Calculations with rev-vdW-DF2 in CP2K were performed for one candidate at a time, to identify which of 14 crystals that contain strontium has an effective electron mass of 0.10 mₑ within 0.02 mₑ.

The candidates and their band gaps, as obtained in earlier calculations, are as follows.

```
candidate,structure,band gap (eV)
SrTiO3,Imma,1.859
SrZrO3,Imma,3.526
SrAs2C,R-3m,0.704
CsSrBr2Cl,Pm,4.209
SrSnO3,Imma,1.448
NaSrSb,P-62m,0.951
SrCaBrCl3,R3m,4.623
SrCaAsI,Pmm2,0.591
Sr3MgSe4,Pm-3m,0.442
SrTiO3,cubic perovskite,1.777
SrMg2Sb2,P-3m1,1.021
SrF2,fluorite,6.621
SrCaBr2Cl2,R3m,4.343
SrBrCl,Cmmm,4.587
```

Among crystals that contain strontium, a larger band gap has mostly gone with a larger effective electron mass in earlier results, and the selection was made accordingly. For SrCaAsI, the first candidate, the calculated effective electron mass is 0.25 mₑ. Too high. Moving to a smaller band gap, the next candidate is Sr3MgSe4 (0.442 eV), which yields 0.11 mₑ. The result matches the target of 0.10 mₑ within the tolerance, so this is the crystal sought.